Target: a volume per atom of 27.1 Å³ for InAs (zinc blende), within 0.2 Å³. To get there, the share of As replaced by P is changed and each run is calculated in VASP 6.6.1 with PBE. The available settings are 0, 25, 50, 75 and 100 %, and no others can be run.

Beginning with 25 %, the value comes out at 28.8 Å³. Since the value is too high and the trend is unknown, a test run follows at 0 %: 29.7 Å³. The last two runs, joined by a straight line, put the target near 72 %. Next is 75 %, the nearest available, with 27.2 Å³. Close enough to 27.1 Å³. Stopped after three runs.

Below are the runs, in the order they were done.

| share replaced (%) | volume per atom (Å³) |
|---|---|
| 25 | 28.8 |
| 0 | 29.7 |
| 75 | 27.2 |